Screening of crystals that contain germanium for a target minimum direct gap

Which of 16 crystals that contain germanium has a minimum direct gap of 0.9 eV, within 0.1 eV, is examined here with PBEsol in GPAW 26.7.0, the minimum direct gap being calculated for one candidate at a time. Values of the mean nearest-neighbour distance are available from earlier calculations for all candidates and are collected in the table below.

| candidate | structure | mean nearest-neighbour distance (Å) |
|---|---|---|
| MgCdGeSnO6 | R3 | 1.9802 |
| Si2GeSnO8 | P2/m | 1.8292 |
| PtGeO3 | Cc | 1.9190 |
| TiPdGe | half-Heusler | 2.5486 |
| SiGeAs2O | Cc | 1.9877 |
| GeO2 | I4_1/amd | 1.8817 |
| Ge6Te5S | P1 | 2.7090 |
| K2GeSnBr6 | Pm | 2.7591 |
| SiGe2 | C2/c | 2.3939 |
| GeO2 | P2_13 | 1.7544 |
| GeTe | wurtzite | 2.8046 |
| Si7Ge | I-42m | 2.3602 |
| GeSnO4 | P-4m2 | 1.9266 |
| SiGe2SnO8 | Pm | 1.8701 |
| ZnCu2GeS4 | I-4 | 2.2735 |
| Cd4GeS6 | Cc | 2.3807 |

In earlier results for crystals that contain germanium, crystals with a larger mean nearest-neighbour distance were mostly found to have a smaller minimum direct gap, and this was taken into account in choosing the next candidate.

Calculation of SiGe2 as the first candidate yields 0.5 eV. To raise the result, a crystal with a smaller mean nearest-neighbour distance is selected: Si7Ge (2.3602 Å). Its calculation yields 0.6 eV. The result lies below the target. Accordingly, ZnCu2GeS4, whose mean nearest-neighbour distance of 2.2735 Å is smaller, is calculated next and gives 0.6 eV. The value is too low, and SiGeAs2O, having a smaller mean nearest-neighbour distance of 1.9877 Å, is therefore examined. It gives 0.9 eV. This crystal is therefore the one that was sought, and the search was concluded after four runs.